Which of 11 crystals that contain fluorine has a shear modulus of 16.7 GPa, within 1.0 GPa? Candidates are calculated one at a time with SevenNet-l3i5 in SevenNet. Earlier calculations provide the formation energy for all candidates, as listed below.

```
candidate              structure  formation energy (eV/atom)
Cs4PtRuF12                 P-3m1                      -2.307
LuScF6                      P2/m                      -4.020
Li2BiAsF12                   P-1                      -2.313
MgZn3F8                     Immm                      -2.658
RbSnF3          cubic perovskite                      -2.493
MgZnF4                    I4_1md                      -2.963
YAl3F12                    Im-3m                      -3.668
Na6Se2ClO8F                Fm-3m                      -1.577
Li3AgH4F8                   R-3m                      -2.061
Sr2Li2SeSF2                 P4mm                      -2.501
Ba3MgZn2B3O9F3                R3                      -2.717
```

Earlier results for crystals that contain fluorine show that those with a higher formation energy mostly have a lower shear modulus. This was used to guide the choice.

1. The first candidate is Cs4PtRuF12, with a shear modulus of 6.3 GPa.
2. Since the value is too low, the next candidate should have a lower formation energy. Ba3MgZn2B3O9F3 (-2.717 eV/atom) is chosen and gives 29.5 GPa.
3. A straight line through the last two results puts the target at a formation energy of about -2.491 eV/atom. Of the crystals left, RbSnF3 comes nearest, at -2.493 eV/atom, and gives 16.9 GPa.

The result matches the target of 16.7 GPa, so this is the crystal sought. The search took three runs.